Out of 8 sheets that contain chromium, one with a maximum atomic spin moment of 2.64 μB is wanted, within 0.01 μB. The maximum atomic spin moment of each candidate is calculated separately, with PBE in GPAW 26.7.0. The following table gives the density of states near the Fermi level of the candidates, based on earlier calculations.

| candidate | DOS within 0.2 eV of the Fermi level (states/eV per atom) |
|---|---|
| CrSeS | 0.7 |
| CrTe2 | 0.6 |
| CrCoS2Br2 | 0.2 |
| CrSe2 | 0.8 |
| CrPTe4 | 0.3 |
| NbCrSe4 | 0.4 |
| CrMoPb2Te6 | 0.7 |
| CrMoGe2S6 | 0.4 |

For sheets that contain chromium, earlier results indicate that the maximum atomic spin moment is mostly smaller where the density of states near the Fermi level is higher. The choice of candidates follows this trend. The search begins with CrSeS. Its maximum atomic spin moment is 2.29 μB. This is too low, so the next candidate has a lower density of states near the Fermi level: CrCoS2Br2, whose density of states near the Fermi level is 0.2 states/eV per atom. It gives 2.66 μB. This is too high, so the next candidate has a higher density of states near the Fermi level: CrPTe4, whose density of states near the Fermi level is 0.3 states/eV per atom. It gives 2.64 μB. With this result, the search for a crystal near 2.64 μB is complete.